We ask at which biaxial strain in the (010) plane the maximum atomic spin moment of CoCuAg2 (P2/m) reaches 1.467 μB, within 0.004 μB, and answer this with optB88-vdW calculations in VASP. Before these calculations, the crystal structures had been relaxed with PBEsol. No settings other than -1.6, -0.8, 0, +0.8 and +1.6 % were considered in the runs.

Starting at 0 %, the result is 1.488 μB. The value is too high, but with only one point the direction is unclear. A run at −0.8 % gives 1.468 μB. That result is close enough to the target, so no further runs are needed. In total the search took two runs.